Here we search 11 crystals of space group Pm that contain molybdenum for a maximum zone-centre phonon frequency without LO shift of 268.08 cm⁻¹. The tolerance is 10.00 cm⁻¹. We calculate one candidate after the other with SevenNet-l3i5 in SevenNet. First, the mean nearest-neighbour distance of every candidate. Earlier calculations give these values:

<table>
<tr><th>candidate</th><th>mean nearest-neighbour distance (Å)</th></tr>
<tr><td>TaCo3Ru3Mo</td><td>2.555</td></tr>
<tr><td>HfTiMo2Si8</td><td>2.510</td></tr>
<tr><td>NbCo3Ru3Mo</td><td>2.567</td></tr>
<tr><td>Ti4W3MoSi8</td><td>2.491</td></tr>
<tr><td>NbPt4W6Mo</td><td>2.693</td></tr>
<tr><td>Cu2Ir2W3Mo</td><td>2.691</td></tr>
<tr><td>TiNiMo2Ge8</td><td>2.576</td></tr>
<tr><td>Hf2TiMoSi4</td><td>2.523</td></tr>
<tr><td>Co3Ru3WMo</td><td>2.568</td></tr>
<tr><td>Ti3MoSi4</td><td>2.482</td></tr>
<tr><td>TiCo3Ru3Mo</td><td>2.549</td></tr>
</table>

Among crystals of space group Pm that contain molybdenum, a larger mean nearest-neighbour distance mostly goes with a lower maximum zone-centre phonon frequency without LO shift, according to earlier results. That helps us pick the next candidate.

Our first calculation is for NbCo3Ru3Mo. It gives 243.18 cm⁻¹. Too low. The next candidate should have a smaller mean nearest-neighbour distance. We choose TiCo3Ru3Mo, whose mean nearest-neighbour distance is 2.549 Å, and get 264.48 cm⁻¹. The search is over after two runs: this crystal is the one we were looking for.